We want the biaxial strain in the (100) plane that brings the density of NiPtSiGe (Pm) to 9.97 g/cm³, allowing 0.01 g/cm³ either way. Calculations with PET-OMat-S in UPET settle this. Calculations are only available at the following settings: 0, +1, +2 and +3 %.

To begin with, we calculate at 0 % and get 10.15 g/cm³.

So far the result is too high. We know that stretching a crystal usually lowers its density, and that points the search toward +2 %. The run with +2 % gave 9.97 g/cm³.

This is close enough to the target of 9.97 g/cm³, and the search ends after two runs.